My aim in this section is to find the pressure at which Sr3ZrHfTiO9 (Amm2) attains a lattice parameter b of 5.6601 Å, to within 0.0100 Å. The calculations were done with rev-vdW-DF2, using CP2K. Calculations are available only at the following settings: 0, 3, 6 and 12 GPa.

The run at 0 GPa, with which I began, gives 5.7503 Å. The search has so far produced a value that is too high. As pressure usually shortens the lattice parameters, the setting to try next is 6 GPa. Its result is 5.6855 Å. I continued in the same direction, to 12 GPa, since the previous step had not gone far enough. The result there is 5.6296 Å. Between 6 GPa and 12 GPa, which are adjacent among the available settings, the result passes through 5.6601 Å, but neither setting gives a value within the tolerance. I therefore report 6 GPa as the closest, with 5.6855 Å. Linear interpolation places the target at about 8.7 GPa.